Goal of this workflow: among 12 crystals that contain mercury, find one whose effective hole mass is within 0.02 mₑ of 0.97 mₑ. The candidates are calculated one at a time in the unnamed code at the r2SCAN level. Earlier calculations give the band gap of all candidates, collected in the following table.

| candidate | band gap (eV) |
|---|---|
| Zn5HgSe2S4 (P3m1) | 1.3 |
| MgCd2Hg3S6 (Cm) | 0.8 |
| Na4HgAs2 (R-3m) | 1.0 |
| Zn2HgTe2Se (P3m1) | 0.5 |
| ZnCdHgSe3 (P3m1) | 0.4 |
| Li2HgSiSe4 (Aem2) | 2.1 |
| ZnCd2HgSe4 (Cm) | 0.7 |
| Mg4CdHg5Te10 (C2) | 0.8 |
| Zn2CdHgS4 (R3m) | 1.0 |
| MgHgS2 (P3m1) | 1.2 |
| MgZnHgTe3 (P3m1) | 0.8 |
| MgCd3HgSe5 (Cm) | 0.9 |

In earlier results for crystals that contain mercury, the effective hole mass was mostly larger where the band gap was larger. We use that to pick the next candidate. We start with Zn2CdHgS4, which gives 0.41 mₑ. Below target. Going to a larger band gap, we calculate Li2HgSiSe4 (2.1 eV) and get 0.97 mₑ. That matches 0.97 mₑ within the tolerance, so this crystal is the one, found after two runs.